The aim here is to find the pressure at which Gd2WSiO8 (I-4) has a density of 7.688 g/cm³, to within 0.020 g/cm³, using SevenNet-0+D3(BJ) in SevenNet. Runs can be carried out at 0, 2, 4 and 8 GPa but not in between or beyond these settings.

A first calculation at 2 GPa yields 7.600 g/cm³. It is well established that pressure raises the density. With the current value too low, the sensible next choice is 8 GPa, and it yields 7.886 g/cm³.

From a linear estimate based on the last two runs, the target lies at about 3.8 GPa. Running at 4 GPa, the nearest available setting, yields 7.699 g/cm³. Since this lies within the tolerance, no further runs are needed.

The table below lists all of these runs in the order in which they were made.

```
pressure (GPa)  density (g/cm³)
2                         7.600
8                         7.886
4                         7.699
```